This section searches for the biaxial strain in the (0001) plane at which NbB2 (P6/mmm) has a maximum zone-centre phonon frequency without LO shift of 794.01 cm⁻¹, within 6.00 cm⁻¹. The runs use optB88-vdW in CP2K. At present, the runs are limited to -1.2, 0, +1.2 and +2.4 %.

First, at 0 %: 749.75 cm⁻¹. Too low so far. A single point cannot tell which way the value moves, so another run is made at −1.2 %, giving 794.04 cm⁻¹. This is within the tolerance, so the search ends here.